For MgCd3Se4 (Amm2), the strain along [100] under uniaxial stress giving a uniaxial stress of −0.6 GPa within 0.1 GPa is sought by calculation (MACE-MPA-0+D3(BJ), MACE). Settings that can be run are limited to -3, -1.5, +1.5 and +3 %.

Starting at +1.5 %, the result is 0.5 GPa. Value too high at this point. Because more stretching needs more tensile stress, the correction points toward −3 %. Run at −3 %: −1.2 GPa. From a linear estimate through the last two points, the target lies at about −1.4 %. The nearest setting available is −1.5 %, which gives −0.6 GPa. The target was −0.6 GPa, and this result is within tolerance. Done.

Runs, in chronological order:

```
strain (%)  uniaxial stress (GPa)
1.5                           0.5
−3                           −1.2
−1.5                         −0.6
```